Matching a wanted volume per atom across crystals of space group Im-3m that contain germanium

This workflow searches 9 crystals of space group Im-3m that contain germanium for one whose volume per atom equals 11.589 Å³ to within 0.200 Å³, calculating candidates one after another with PBEsol in VASP. For all candidates the mean atomic mass is known in advance, as the following table shows.

```
candidate  mean atomic mass (u)
Zr4Co7Ge6                 71.37
Hf4Co7Ge6                 91.90
Zr4Pt7Ge6                127.43
ZnNi12Ge3                 61.72
Co4Si3Ge                  49.08
Co4SiGe3                  60.21
Zn3Ni12Ge                 60.82
Ir3Ge7                   108.51
Ti4Co7Ge6                 61.16
```

The choice is guided by earlier results for crystals of space group Im-3m that contain germanium, where the volume per atom is mostly larger when the mean atomic mass is higher.

1. Beginning with Ir3Ge7, the workflow obtains a volume per atom of 16.344 Å³.
2. This is too high, so the next candidate should have a lower mean atomic mass. The choice is Co4Si3Ge, whose mean atomic mass is 49.08 u, and it gives 10.826 Å³.
3. Drawing a straight line through the two most recent results places the target near a mean atomic mass of 57.30 u. The nearest remaining crystal is Co4SiGe3, at 60.21 u, which yields 11.590 Å³.

Co4SiGe3 meets the target of 11.589 Å³ with 11.590 Å³, after three runs.